## Tuning the volume per atom of ZnTe (wurtzite) by share of Zn replaced by Cd

Search over share of Zn replaced by Cd for ZnTe (wurtzite). Target volume per atom: 28.5 Å³ within 0.3 Å³. Each run is a bond-order calculation in LAMMPS 22 Jul 2025. The choice is limited to 0, 16.7, 66.7, 83.3 and 100 %. Runs at other settings are not possible.

Run 1, at 66.7 %: 31.7 Å³.
This is too high. One run does not show which way to go, so a second run is made at 16.7 %. It gives 28.4 Å³.
The target was 28.5 Å³. This result is within the tolerance. No further runs are needed.
Exactly 28.5 Å³ corresponds to about 18.2 %, interpolated between runs.